The aim is to find the biaxial strain in the (0001) plane that brings the volume per atom of Al8As5P3 (R3m) to 22.389 Å³, to within 0.060 Å³. Each run is a calculation with PET-OMAD-S in UPET. Calculations are available only at -1, 0, +1 and +2 %.

The calculation at 0 %, the first in the series, gives 21.939 Å³. So far the value is too low. It is known that stretching a crystal usually gives it more volume, and this points to +2 % as the next setting. The calculation there gives 22.585 Å³. The last two runs, joined by a straight line, point to about +1.4 %. The nearest setting on offer is +1 %. It gives 22.262 Å³. No available setting meets the target of 22.389 Å³. Its value lies between the results for the neighbouring settings +1 % and +2 %, but both miss the tolerance. The nearest is +1 %, at 22.262 Å³, and a linear interpolation places the target at about +1.4 %.